Which biaxial strain in the (0001) plane gives WMoN2 (P6_3/mmc) a volume per atom of 10.202 Å³, within 0.040 Å³? Runs with PET-MAD-S 1.6 in UPET 0.3.1 settle it. The available settings are -1.5, 0, +1.5 and +3 %, and no others.

The first run, at 0 %, gives 10.083 Å³. So far the result is too low, and stretching a crystal usually gives it more volume. The search therefore moves to +3 % and obtains 10.475 Å³.

A straight line through the last two runs reaches the target near +0.9 %. The nearest available setting is +1.5 %, which gives 10.292 Å³. Result: no suitable setting. The target 10.202 Å³ falls between the results of the adjacent settings 0 % and +1.5 %, both outside the tolerance. Best is +1.5 %, with 10.292 Å³, and a linear estimate gives about +0.9 %.